The goal is to find, among 8 crystals that contain sodium, one with an effective hole mass of 1.033 mₑ ± 0.030 mₑ. Each candidate is calculated with r2SCAN+D3(BJ) in VASP. The minimum direct gap of each candidate is known from earlier calculations:

```
candidate	structure	minimum direct gap (eV)
NaSrIn3P4	P-43m	0.716
Na4SrTe2F2	P4/mmm	1.071
Na2Te	antifluorite	2.773
Na2CdCl2F2	P4/mmm	4.629
Na2La2BiCl5	I4/mmm	0.303
NaSbP2Se6	C2	1.608
NaLiC2	Imm2	3.828
Na2CaH2Cl2	P4/mmm	3.159
```

Previous results for crystals that contain sodium show minimum direct gap and effective hole mass rising together in most cases, with a larger minimum direct gap usually paired with a larger effective hole mass. This guides the selection. For NaLiC2, the first candidate, the calculated effective hole mass is 2.071 mₑ. The result is above the target. We move to a smaller minimum direct gap and try Na4SrTe2F2 (1.071 eV), which gives 1.017 mₑ. This crystal meets the target of 1.033 mₑ within tolerance, so the search stops.